# Picking a candidate from crystals that contain indium with a given maximum atomic spin moment

To find which of 11 crystals that contain indium has a maximum atomic spin moment of 7.12 μB within 0.20 μB, I calculated the maximum atomic spin moment for one candidate at a time with PBE+U in VASP 6.6.1.

Previous calculations have already provided the volume per atom of all candidates, as shown here:

| candidate | structure | volume per atom (Å³) |
|---|---|---|
| GdIn8TlSe6 | I4/m | 29.6 |
| Mn3GaInO6 | Cm | 13.1 |
| Mn2In3CoO9 | Cmc2_1 | 11.9 |
| V2InTlO8 | P-1 | 14.9 |
| SrMnInO4 | Pnma | 16.1 |
| NaInCoF6 | P321 | 13.6 |
| Sr3MnInO6 | C2/c | 14.4 |
| Eu2Zn5In | Cmcm | 22.7 |
| Na2MnInF7 | Ima2 | 15.0 |
| MnZn4InO7 | P6_3/mmc | 12.4 |
| Gd5In2Bi6 | P2/m | 30.8 |

A rule of thumb from earlier work on crystals that contain indium: where the volume per atom is larger, the maximum atomic spin moment is mostly larger. This guides the choice here.

The calculation for NaInCoF6, the first candidate, gives 2.81 μB.

The result is below the target, so I moved to a crystal with a larger volume per atom, namely GdIn8TlSe6 (29.6 Å³). That gives 6.87 μB.

Fitting a straight line to the last two results gives a volume per atom of about 30.6 Å³. The remaining candidate closest to that is Gd5In2Bi6 (30.8 Å³), and it comes out at 7.00 μB.

So this crystal is the one, found after three runs.